A target lattice parameter a among crystals of space group Pmmm that contain carbon

The question is which of 9 crystals of space group Pmmm that contain carbon has a lattice parameter a of 3.1685 Å to within 0.0200 Å. The lattice parameter a is obtained candidate by candidate from PET-OMat-S calculations in UPET. What we know beforehand is the mean atomic mass of every candidate, listed here:

| candidate | mean atomic mass (u) |
|---|---|
| TiTa7C8 | 88.16 |
| ErHfC4 | 65.63 |
| ErTiC4 | 43.86 |
| Mn3In2Re3C2 | 97.71 |
| ErZrC4 | 51.09 |
| Ta2NbCr3C6 | 56.91 |
| TaNbCr4C6 | 46.16 |
| Cr3FeC4 | 32.48 |
| HfTa3C4 | 96.17 |

Since earlier results for crystals of space group Pmmm that contain carbon show that a higher mean atomic mass mostly comes with a larger lattice parameter a, we choose the next candidate with this in mind.

We start with HfTa3C4 and obtain a lattice parameter a of 3.1916 Å. The result is too high, so we pick TiTa7C8, which has a lower mean atomic mass of 88.16 u. Its calculation gives 3.1571 Å. This crystal satisfies the target of 3.1685 Å, which ends the search.